Which of 12 crystals of space group P4/mmm has a transverse speed of sound of 2.47 km/s, within 0.08 km/s? To find out, we run PBEsol calculations in Quantum ESPRESSO 7.5, one candidate per run. For every candidate, we already know the mean atomic mass, listed here:

```json
[
  {"candidate": "CaCdF4", "mean atomic mass (u)": 38},
  {"candidate": "TiAl2Pt", "mean atomic mass (u)": 74},
  {"candidate": "ZrHfC2", "mean atomic mass (u)": 73},
  {"candidate": "LaSnPb2", "mean atomic mass (u)": 168},
  {"candidate": "La2PTe", "mean atomic mass (u)": 109},
  {"candidate": "NiCu2Hg", "mean atomic mass (u)": 97},
  {"candidate": "GeSnS2", "mean atomic mass (u)": 64},
  {"candidate": "TiZnIr2", "mean atomic mass (u)": 124},
  {"candidate": "TiTa2Ru3", "mean atomic mass (u)": 119},
  {"candidate": "YScS2", "mean atomic mass (u)": 49},
  {"candidate": "HfTiCN", "mean atomic mass (u)": 63},
  {"candidate": "TaMoC2", "mean atomic mass (u)": 75}
]
```

Because earlier results for crystals of space group P4/mmm show a higher mean atomic mass mostly paired with a lower transverse speed of sound, the mean atomic mass guides which candidate to try.

Starting with YScS2, we get a transverse speed of sound of 3.45 km/s.

That is too high, so a crystal with a higher mean atomic mass comes next: TaMoC2, with a mean atomic mass of 75 u. It gives 4.26 km/s.

That didn't go as expected. With TaMoC2 we landed further from the target, so clearly the mean atomic mass isn't all that matters. We need a higher mean atomic mass and take LaSnPb2, with 168 u. It returns 1.63 km/s.

A straight line through the last two results puts the target at a mean atomic mass of about 138 u. Of the candidates left, TiZnIr2 is nearest, at 124 u, and gives 2.48 km/s.

This is the crystal that meets 2.47 km/s, and we stop.